The search covers 12 crystals of four elements, looking for one with a shear modulus of 15 GPa, within 3 GPa. Each candidate is calculated separately with r2SCAN in VASP. Earlier calculations give the mean nearest-neighbour distance of each candidate, as listed below.

| candidate | structure | mean nearest-neighbour distance (Å) |
|---|---|---|
| CsGeI2F | P4/mmm | 2.87 |
| Al3GaSbAs3 | R3m | 2.49 |
| HfMnIrGe | F-43m | 2.67 |
| CdHgSeS | Pmm2 | 2.59 |
| Mg4AsBr4Cl | P-6 | 2.58 |
| AlIn3As3N | P3m1 | 2.40 |
| Cd2Si2Sb3As | C2 | 2.54 |
| Ga4Te2SeS3 | Cm | 2.37 |
| Al4CSN2 | I-42m | 1.97 |
| Be2SiSnSb4 | I-4 | 2.52 |
| AlIn3Sb2P2 | Amm2 | 2.57 |
| AlInB2N4 | P-4m2 | 1.74 |

Within crystals of four elements, earlier results link a larger mean nearest-neighbour distance to a lower shear modulus in most cases. That link steers the choice. Calculated first, Al4CSN2 yields a shear modulus of 100 GPa. The result lies above the target. We move to a crystal with a larger mean nearest-neighbour distance, CdHgSeS (2.59 Å), and get 15 GPa. This is the crystal the search was looking for, found after two runs.